Which of 12 crystals that contain tantalum has a density of 4.4 g/cm³, within 0.3 g/cm³? Candidates were calculated one at a time using PBEsol in VASP 6.6.1.

The table below gives the known mean atomic mass for every candidate.

```
candidate    structure  mean atomic mass (u)
Zr2HfTa5Si4       Cmm2                   115
TaNbSi4             P2                    64
Hf4TaC5         I4/mmm                    95
Ta2W4Mo           R-3m                   170
TiTaCu2        Heusler                    89
TiTaNb2           Pmmm                   104
TaWTe3Se            Pm                   138
TiTa5C6           C2/m                    85
Li2TaNbS6          R-3                    48
Hf5Ta            P-62m                   179
TaSn            P6_3mc                   150
TaNb3As2P2          C2                    84
```

The choice was guided by earlier results for crystals that contain tantalum, among which a higher mean atomic mass mostly went with a higher density. Zr2HfTa5Si4 was calculated first. Its density came out at 11.4 g/cm³. The value was above the target. Li2TaNbS6 followed, with a lower mean atomic mass of 48 u, and yielded 4.3 g/cm³. This crystal satisfied the criterion, and the search was closed.